The target is a volume per atom of 19.09 Å³ for AlGa2As2N (P3m1), to within 0.04 Å³. Runs with PBE in Quantum ESPRESSO at different values of the biaxial strain in the (0001) plane are used to locate it. The available settings for this search are -1.5, -0.75, 0, +0.75 and +1.5 %, so the answer has to be taken from these alone.

At −0.75 %, the starting point, the result is 19.21 Å³. Because stretching a crystal usually gives it more volume, a result that is too high tells us which side of the range to try next. We therefore choose −1.5 % and obtain 18.99 Å³. The target of 19.09 Å³ lies between the results for −1.5 % and −0.75 %. These are neighbouring settings, and neither is within the tolerance, so the search stops without a match. Of the two, −1.5 % is closer, at 18.99 Å³. Drawing a straight line between the results, the target would be reached at about −1.16 %.